Among 11 lead-doped crystals, which has a substitution energy of 0.5 eV, within 0.1 eV? We calculate the substitution energy for one candidate after another with PBEsol in VASP.

Earlier calculations give the following values of change in volume per atom for the candidates.

```
candidate   crystal structure                                                              defect  change in volume (%)
Mg2Hg                    Pnma                                          Pb-doped, cell of 24 atoms                   2.4
GaCuSn2O6                  R3                                          Pb-doped, cell of 40 atoms                   3.5
Al2InAs3                 P3m1  Pb-doped, −1% biaxial strain in the (0001) plane, cell of 24 atoms                   2.1
Ga3InN4                  P3m1                                          Pb-doped, cell of 32 atoms                   3.5
YAl3               Cu3Au type                                          Pb-doped, cell of 32 atoms                   1.8
Cu2ZnSnSe4              I-42m                                          Pb-doped, cell of 32 atoms                   4.9
PtBi                NiAs type                                          Pb-doped, cell of 32 atoms                  −0.2
YNiBi            half-Heusler                                          Pb-doped, cell of 24 atoms                   0.3
Cu2Sb                  P4/nmm                                          Pb-doped, cell of 24 atoms                   0.8
ZnAg2SnS4                 I-4                                          Pb-doped, cell of 32 atoms                   0.8
LuAgO2                   R-3m                                          Pb-doped, cell of 28 atoms                   1.3
```

For lead-doped crystals, earlier results indicate that the substitution energy is mostly higher where the change in volume per atom is larger. The choice of candidates follows this trend. A first calculation, for Pb-doped YAl3, yields a substitution energy of 0.7 eV. This result is too high. A crystal with a smaller change in volume per atom is tried next. That is Pb-doped LuAgO2, with a change in volume per atom of 1.3 %. It gives 0.4 eV. The condition is satisfied, and the search is complete after two runs.